The aim is to find which of 11 crystals that contain oxygen has a band gap of 4.20 eV, to within 0.10 eV. The band gap is calculated for one candidate at a time with G0W0@PBE in VASP 6.6.1. Note on method: the structures were relaxed with PBEsol ahead of, and independently of, the calculations reported here.

For each candidate, the mean atomic mass is available in advance, as follows.

```
candidate   structure  mean atomic mass (u)
TaVO5              Cm                  44.6
ScInO3            R3c                  41.6
LiTaNbAgO6         R3                  48.5
SrTiO3         P4/mbm                  36.7
Mg2ZnO3        I4/mmm                  27.0
GeSnO4         I4_1/a                  42.6
Y2ScAlO6        P-6m2                  34.6
MgO          P4_2/mnm                  20.2
ZrHf2SiO8        Pmm2                  50.4
Li2TaNbO6         R-3                  38.4
AlGaAg2O4       P-3m1                  47.1
```

Among crystals that contain oxygen, a higher mean atomic mass has mostly gone with a smaller band gap in earlier results. This trend is used to choose which candidate to try. A first calculation, for LiTaNbAgO6, returns 3.70 eV. This is too low, so a crystal with a lower mean atomic mass comes next: GeSnO4, whose mean atomic mass is 42.6 u. It gives 2.41 eV. The result for GeSnO4 moved away from the target, against the rule of thumb, so the mean atomic mass is evidently not the only factor. The search continues. Since the result is below the target, Mg2ZnO3 is chosen next for its lower mean atomic mass of 27.0 u. Its result is 4.35 eV. Since the result is above the target, Y2ScAlO6 is chosen next for its higher mean atomic mass of 34.6 u. Its result is 5.47 eV. The rule of thumb fails for Y2ScAlO6, whose result lies further from the target, so the mean atomic mass cannot be all that matters. The search continues from here. With the value above the target, a candidate with a higher mean atomic mass is needed, and ScInO3 (41.6 u) gives 4.22 eV. ScInO3 gives 4.22 eV, close enough to 4.20 eV. The search took five runs.